For InGaZnO4 (R3m), the share of Ga replaced by Al is varied until the density comes to 5.7 g/cm³ within 0.1 g/cm³. Method: SevenNet-l3i5, program: SevenNet 0.13.0. The available settings are limited to 0, 33.3, 66.7 and 100 %.

The search begins at 100 %, which gives 5.5 g/cm³. With the first value too low and the first setting already at the edge of the range, all remaining candidates lie on one side. The run at 66.7 % followed, giving 5.7 g/cm³. This falls within the tolerance, so no further settings were tried.